Which of 12 films with (11-20) faces that contain ruthenium has a surface energy of 3.3 J/m², within 0.1 J/m²? Surface energy is calculated one candidate at a time with PBEsol in VASP. From earlier calculations, the candidates have the following mean nearest-neighbour distances.

```
candidate          crystal structure   film  mean nearest-neighbour distance (Å)
IrRu(11-20)                     R-3m  4.0 Å                               2.5132
CoRuSi2Sb2(11-20)                R3m  4.2 Å                               2.3335
IrRuSi4(11-20)                  R-3m  5.7 Å                               2.4026
Al4CoRu(11-20)                  R-3m  8.1 Å                               2.4082
Al6CoNiRu(11-20)                P3m1  8.1 Å                               2.3983
NiPtRu2(11-20)                  P3m1  6.7 Å                               2.4859
CoNiRu(11-20)                   P3m1  5.1 Å                               2.3779
ZrRuN2(11-20)                   R-3m  8.2 Å                               2.1146
RhRu(11-20)                     R-3m  8.0 Å                               2.5438
NiRu(11-20)                     R-3m  7.8 Å                               2.4603
RuMoN2(11-20)               P6_3/mmc  5.7 Å                               2.0198
RuRe(11-20)                     R-3m  9.5 Å                               2.5622
```

In earlier results for films with (11-20) faces that contain ruthenium, the surface energy is mostly higher when the mean nearest-neighbour distance is larger. This is used to pick candidates.

Start with Al6CoNiRu(11-20). Its surface energy is 1.6 J/m².

The result is too low, so RuRe(11-20) follows, its mean nearest-neighbour distance larger at 2.5622 Å. Result 3.3 J/m².

That meets the target. The search ends with this crystal after two runs.